Our task is to find, among 15 crystals of three elements, a crystal whose band gap is 2.04 eV, within 0.10 eV. We use PBE0 in PySCF 2.15.1 and calculate one candidate after another. Keep in mind that the structures were first relaxed with PBE, and only then were the values calculated with another method. Here is the mean atomic mass of each candidate, which is already known:

```
candidate              mean atomic mass (u)
GeSiC2 (P-4m2)                        31.18
In3SbP2 (I-4m2)                       88.03
CuBiO2 (P3m1)                         76.13
In4AsP3 (P-43m)                       78.39
TaAsO4 (Cmmm)                         53.31
CuAgBr2 (P-4m2)                       82.81
GaAlSb2 (P-4m2)                       85.06
Si2TeS3 (C2)                          46.66
PbIBr (P4/nmm)                       138.00
GaAlP2 (P3m1)                         39.66
TiGeO4 (F-43m)                        30.75
HfPtSi (half-Heusler)                133.89
Al4As3P (I-42m)                       45.46
CaCd2As2 (P-3m1)                      82.95
Al3InN4 (P-43m)                       31.47
```

Earlier results for crystals of three elements show that those with a higher mean atomic mass mostly have a smaller band gap. We use this to guide our choice.

We start with GeSiC2. Its band gap comes out as 3.17 eV. The value is above the target. We move to a higher mean atomic mass and pick TaAsO4, with 53.31 u, which gives 2.75 eV. A straight line through the last two results puts the target at a mean atomic mass of about 90.72 u. Of the crystals left, In3SbP2 comes nearest, with 88.03 u, and it gives 0.90 eV. The linear estimate from the last two results is a mean atomic mass of about 66.63 u. Among those left, CuBiO2 is nearest at 76.13 u, and its result is 2.82 eV. A linear estimate based on the last two results points to a mean atomic mass of about 80.96 u. We pick CuAgBr2, whose mean atomic mass of 82.81 u is nearest among the remaining crystals, and get 2.03 eV. This crystal matches the target of 2.04 eV, so we are done after five runs.